The goal was to find, among 14 crystals of three elements, a crystal with a maximum lasting d-shell moment of 0.6 μB, give or take 0.1 μB. Candidates were calculated one by one with PBEsol+DMFT in w2dynamics 1.1.5 on the bands of Quantum ESPRESSO 7.5. The atomic positions and cells came from an earlier relaxation with PBEsol. DMFT describes the paramagnet at 600 K. Previous calculations supplied the starting point, namely the maximum instantaneous d-shell moment of each candidate, listed here.

```
candidate	structure	max. instantaneous moment of a d shell (μB)
Fe6PtGe	P4/mmm	2.424
Hf2Nb4C3	C2/m	1.687
FeCu3S4	P-43m	2.583
FeNiAs	P-62m	2.115
NiWO4	P2/c	1.871
MgNi2Te3	P6_322	0.995
MnNiF6	R-3	3.080
Sc2CoSn	P4/mmm	1.474
Nb3Co4Ag	R-3m	1.752
RbMnBi	P4/nmm	4.006
VW3N4	P3m1	1.741
BaMn2Al2	I4/mmm	3.541
Fe2RuSn3	Imma	2.498
V2SiGe	Pmc2_1	1.971
```

For crystals of three elements, earlier results suggested that a larger maximum instantaneous d-shell moment usually meant a larger maximum lasting d-shell moment, so the search followed that lead.

The search began with Sc2CoSn, which gave 0.4 μB.

With the result too low, the next pick was Hf2Nb4C3, whose maximum instantaneous d-shell moment was larger at 1.687 μB. It gave 0.1 μB.

The result for Hf2Nb4C3 moved away from the target, against the rule of thumb, so the maximum instantaneous d-shell moment was not all that counted. The search went on. Since the value was below the target, V2SiGe was tried next, with a larger maximum instantaneous d-shell moment of 1.971 μB. The result was 0.6 μB.

This crystal met the target, and the search ended there.